Finding a chosen longitudinal speed of sound among crystals that contain selenium

Using CP2K 2026.2 with rev-vdW-DF2, the longitudinal speed of sound is calculated for one of 10 crystals that contain selenium after another, until one comes within 0.030 km/s of 3.315 km/s. Earlier calculations already give the volume per atom for every candidate, as listed here.

<table>
<tr><th>candidate</th><th>volume per atom (Å³)</th></tr>
<tr><td>K3BaSe2I (P4/mmm)</td><td>43.57</td></tr>
<tr><td>Sn2Pb2TeSe2S (P4/mmm)</td><td>30.20</td></tr>
<tr><td>Sn2TeSe (P4/mmm)</td><td>31.12</td></tr>
<tr><td>Zn2SeS (P-4m2)</td><td>21.69</td></tr>
<tr><td>K3BaSe2Cl (P4/mmm)</td><td>39.60</td></tr>
<tr><td>K3BaSe2Br (P4/mmm)</td><td>41.01</td></tr>
<tr><td>ZnSe (zinc blende)</td><td>23.53</td></tr>
<tr><td>GeSe (R3m)</td><td>23.94</td></tr>
<tr><td>Cd2TeSe (P4/mmm)</td><td>26.13</td></tr>
<tr><td>Ge2TeSe (P4/mmm)</td><td>25.42</td></tr>
</table>

Among crystals that contain selenium, a larger volume per atom has mostly gone with a lower longitudinal speed of sound in earlier results. That is a useful guide for picking the next candidate.

Starting with Ge2TeSe, the calculation gives 4.281 km/s.

That is too high, so the next candidate has a larger volume per atom: K3BaSe2Br, with 41.01 Å³. It gives 3.453 km/s.

To bring the value down, a crystal with a larger volume per atom is needed. K3BaSe2I, with a volume per atom of 43.57 Å³, gives 3.298 km/s.

This crystal is within the tolerance, and the search is complete.